# Determining the share of Se replaced by Te needed for a given density of LiAlSe2 (I-42d)

In this example we ask at which share of Se replaced by Te the density of LiAlSe2 (I-42d) reaches 4.084 g/cm³, within 0.030 g/cm³. We answer the question with calculations using PBEsol in the unnamed plane-wave code. It should be kept in mind that runs are possible at 0, 25, 75 and 100 % and at no other settings.

The first run, at 75 %, gives 3.971 g/cm³. So far the result is too low. To find out which direction raises it, we try 0 % and obtain 3.480 g/cm³.

Assuming a straight line through the two most recent points, we expect the target at about 92 %. The run at 100 %, the nearest available setting, gives 4.075 g/cm³. The value agrees with the target of 4.084 g/cm³ within the tolerance, which concludes the search after three runs.